Choosing the share of Se replaced by Te that gives Zn4Se3S (P-43m) a wanted lattice parameter a

This search concerns Zn4Se3S (P-43m) and its lattice parameter a. The target is 5.774 Å, with a tolerance of 0.020 Å. The setting to vary is the share of Se replaced by Te, and the runs use PBEsol in VASP. Calculations are available only at 0, 33.3, 66.7 and 100 %.

We begin with a run at 33.3 %. This gives 5.679 Å. The result is below the target. A single run gives no direction. So a second run follows at 100 %, and it gives 5.893 Å. A straight line through the last two runs reaches the target at about 63 %. The nearest available setting is 66.7 %. It gives 5.787 Å. That meets the target of 5.774 Å. No further runs are needed.

All runs from this section appear in the table below. They are given in the order in which they were made.

| share replaced (%) | a (Å) |
|---|---|
| 33.3 | 5.679 |
| 100 | 5.893 |
| 66.7 | 5.787 |